This memo records a search for the biaxial strain in the (001) plane at which BaZr2PbO6 (I4mm) reaches an in-plane stress of −2.42 GPa, give or take 0.40 GPa. All runs use PBEsol in VASP. My runs are limited to -1.6, -0.8, +0.8 and +1.6 %.

The first run, at +0.8 %, gives 2.22 GPa.

Status: the value is too high. From physics, more stretching needs more tensile stress. I therefore ran −1.6 % next, which returned −4.46 GPa.

A straight line through the last two runs reaches the target at about −0.87 %. The nearest available setting is −0.8 %, which gives −2.32 GPa.

That is close enough. The answer is −0.8 %, with −2.32 GPa, found in three runs.